Here we search for the biaxial strain in the (001) plane that gives AlCl3 (C2/m) an in-plane stress of −2.33 GPa, within 0.20 GPa, using PBEsol+D3 in GPAW. Keep in mind that runs can be done at -2, -1, +1 and +2 % and nowhere in between.

At −1 %, the first result is −1.06 GPa.

The value is too high. Since more stretching needs more tensile stress, the next setting to try is −2 %, which gives −2.23 GPa. This meets the target within the tolerance, and the search ends.